# Finding the biaxial strain in the (0001) plane at which MgZn2S3 (P3m1) reaches a target mean nearest-neighbour distance

We want the biaxial strain in the (0001) plane at which MgZn2S3 (P3m1) has a mean nearest-neighbour distance of 2.3145 Å. A tolerance of 0.0009 Å is allowed. The runs use LDA in VASP 6.6.1. The setting is limited to a fixed set. It can take 0, +1, +2 and +3 %, and nothing in between.

The first run is at +3 %. It gives 2.3314 Å. The current result is too high. We know that stretching a crystal usually moves its atoms apart. So we move to +2 %. The result there is 2.3258 Å. The linear estimate from the last two runs is about 0.0 %. We take 0 %, the closest available setting. The result is 2.3139 Å. The tolerance is met, and no further run is needed.

Table of runs, in the order made:

\begin{tabular}{lr}
\hline
strain (\%) & mean nearest-neighbour distance (Å) \\
\hline
3 & 2.3314 \\
2 & 2.3258 \\
0 & 2.3139 \\
\hline
\end{tabular}